Biaxial strain in the (001) plane as a means of setting the mean nearest-neighbour distance of Al2WMo (C2/m)

This page records a search for the biaxial strain in the (001) plane that brings the mean nearest-neighbour distance of Al2WMo (C2/m) to 2.669 Å (tolerance 0.002 Å), using PBEsol as implemented in VASP 6.6.1. The setting may take the values -2, -1, 0, +1 and +2 % and no others.

Starting at 0 %, the calculation returns 2.680 Å. The result up to this point is too high. Given that stretching a crystal usually moves its atoms apart, the setting -2 % is taken next, and it gives 2.655 Å. According to a straight line through the last two values, the target should be met at roughly -0.9 %. The run at -1 %, the nearest setting available, gives 2.668 Å. As this lies within the tolerance around the target value, 2.669 Å, the search stops here after three runs.